We look for a crystal among 14 crystals that contain germanium with a Debye temperature of 540 K. A deviation of up to 10 K is accepted. Each candidate is calculated separately with UPET at the PET-OMAD-S level.

Each candidate comes with a known mean atomic mass, shown here.

| candidate | structure | mean atomic mass (u) |
|---|---|---|
| GeSn4C | P3m1 | 93 |
| Si4Ge3Sn | P-43m | 56 |
| Ge8TeSe7 | C2/m | 79 |
| SiGe2 | fluorite | 58 |
| Mg4GePb | P4/mmm | 63 |
| GePb6C5 | Pmm2 | 115 |
| NbWSi3Ge | Amm2 | 72 |
| Pt6SiGe2 | P-6 | 149 |
| ScNbGe2Te8 | Cm | 109 |
| Hf3Ge3N8 | R-3m | 62 |
| HfSi2Ge2SnN8 | P1 | 44 |
| Si6GeSn2PbC6 | Pm | 47 |
| Ge2SnS3 | Cm | 60 |
| Hf2SiGe | Pmmm | 114 |

For crystals that contain germanium, earlier results link mean atomic mass and Debye temperature. As the mean atomic mass rises, the Debye temperature usually falls. The choice follows that link.

1. Candidate 1 is Pt6SiGe2. It gives 197 K.
2. Too low. We move to a lower mean atomic mass and try NbWSi3Ge (72 u). The result is 544 K.

This crystal matches the target within the tolerance. The search is done.